## Finding the biaxial strain in the (0001) plane for a set basal-plane lattice thermal conductivity at 300 K in ScAlN2 (R-3m)

Runs with PBEsol in VASP determine the biaxial strain in the (0001) plane at which ScAlN2 (R-3m) has a basal-plane lattice thermal conductivity at 300 K of 20 W/(m K), within 1 W/(m K). Runs are possible at -1.6, -0.8, 0, +0.8 and +1.6 % only.

Starting at 0 %, the calculation gives 26 W/(m K). The result lies above the target. A second run at -0.8 % shows the direction and gives 30 W/(m K). The step went the wrong way, so the run at +0.8 %, on the other side, follows and gives 23 W/(m K). By a linear estimate from the last two runs, the target lies at about +1.49 %. At the nearest setting, +1.6 %, the result is 19 W/(m K). This meets the target of 20 W/(m K) within the tolerance, so no further run follows.